### CaSe (rock salt): setting the mean nearest-neighbour distance by changing the pressure

For CaSe (rock salt), the pressure is changed until the mean nearest-neighbour distance is 2.873 Å, within 0.005 Å. All runs are done with optB88-vdW in VASP 6.6.1. Only the values 0, 1.5, 3 and 6 GPa can be sampled in the calculations.

At 0 GPa, the first run gives 2.963 Å.
The last value was too high. It is known that pressure usually brings the atoms closer together. This points to 3 GPa as the next setting. The run gave 2.912 Å.
A linear estimate from the last two runs puts the target near 5.3 GPa. The closest setting is 6 GPa. It gives 2.870 Å.
This meets the target of 2.873 Å within the tolerance. The search ends.

Below is the full list of runs, in the order in which they were made.

| pressure (GPa) | mean nearest-neighbour distance (Å) |
|---|---|
| 0 | 2.963 |
| 3 | 2.912 |
| 6 | 2.870 |